TaVTe8 (P422): volume per atom as a function of biaxial strain in the (110) plane

The question is at which biaxial strain in the (110) plane the volume per atom of TaVTe8 (P422) reaches 30.96 Å³, within 0.09 Å³. Calculations with PBE in VASP 6.6.1 answer it. The permitted settings are 0, +1.2, +2.4 and +3.6 %. Runs at other settings are not possible.

A first calculation at 0 % yields 29.83 Å³.

It is known that stretching a crystal usually gives it more volume. The value reached so far is too low. The next run therefore uses +1.2 %. Its result is 30.39 Å³.

Drawing a straight line through the last two results gives about +2.4 %. The closest setting available is +2.4 %. It yields 30.98 Å³.

The run at +2.4 % gives 30.98 Å³. This is close enough to 30.96 Å³. In total, three runs were needed.